We want the biaxial strain in the (11-20) plane that brings the density of ZrMo3C2N2 (P-3m1) to 8.188 g/cm³, with a tolerance of 0.010 g/cm³. To find it, we run calculations with PET-OMAD-S in UPET 0.3.1 at several settings. Only the settings 0, +1, +2 and +3 % are open to us, so we work with these.

The first run, at 0 %, gives 8.386 g/cm³.

With the result too high, we use a piece of physics: stretching a crystal usually lowers its density. That puts the next setting at +2 %, and the calculation gives 8.188 g/cm³. The result falls within the tolerance, so the search is finished after two runs.